At which pressure does the volume per atom of LiCdH2 (P4/mmm) reach 9.9 Å³, within 0.1 Å³? We answer this with PBEsol calculations in Quantum ESPRESSO. We pick the answer from 0, 2.5, 5 and 10 GPa, because those are the only settings we can run.

Starting at 0 GPa, we obtain 11.5 Å³. So far the result is too high. We know that pressure lowers the volume per atom, so the next run uses 2.5 GPa and gives 10.9 Å³.

A straight line through the last two points meets the target at roughly 6.7 GPa. At 5 GPa, the nearest setting, we get 10.5 Å³. A straight line through the last two runs reaches the target at about 8.7 GPa. The nearest available setting is 10 GPa, which gives 9.9 Å³. This lies within the tolerance, so the search stops here after four runs.